The search covers 13 crystals that contain aluminium for an effective hole mass of 0.265 mₑ, within 0.030 mₑ. Each candidate is run separately with PBE in CP2K. Structures come from an earlier relaxation with PBEsol.

The band gap of every candidate is known from earlier calculations and listed below.

| candidate | structure | band gap (eV) |
|---|---|---|
| YAl3Ga2N6 | Cm | 2.500 |
| Al2Ga2Se3S3 | Cm | 0.821 |
| Al4GaInN6 | P3m1 | 1.532 |
| Sc2AlInN4 | R3m | 0.962 |
| Al7InSb2As2P4 | Cm | 0.695 |
| Al3Ga2P4N | Cm | 1.133 |
| Y2ScAlGaN5 | Cm | 0.922 |
| ScAlGa2N4 | R3m | 1.302 |
| Al2InB5N8 | I-4m2 | 3.131 |
| AlGa4N5 | R3m | 2.037 |
| AlIn2SbP2 | Imm2 | 0.349 |
| ScAl2BiO6 | I-42m | 2.496 |
| Al4InSb2As3 | R3m | 0.458 |

Since a larger band gap has mostly meant a larger effective hole mass for crystals that contain aluminium in earlier results, the next candidate is picked by its band gap.

First up is AlIn2SbP2, at 0.113 mₑ.

Since the result falls short of the target, the next candidate is chosen with a larger band gap. This is Al7InSb2As2P4, with a band gap of 0.695 eV, and its calculation yields 0.261 mₑ.

That matches the target of 0.265 mₑ, so this is the crystal sought, found after two runs.